# Which biaxial strain in the (0001) plane gives Al2GaN3 (P3m1) the wanted density

Which biaxial strain in the (0001) plane puts the density of Al2GaN3 (P3m1) at 4.257 g/cm³, allowing 0.005 g/cm³ either way? Runs with PET-OMAD-S in UPET provide the answer. Runs were possible at a fixed set of values, namely -0.5, 0, +0.5 and +1 %.

A first run at -0.5 % returns 4.288 g/cm³.
So far the value is too high. Physics tells us that stretching a crystal usually lowers its density. That points the search toward 0 %. The run there gives 4.257 g/cm³.
This result is close enough to the target of 4.257 g/cm³. The search is over after two runs.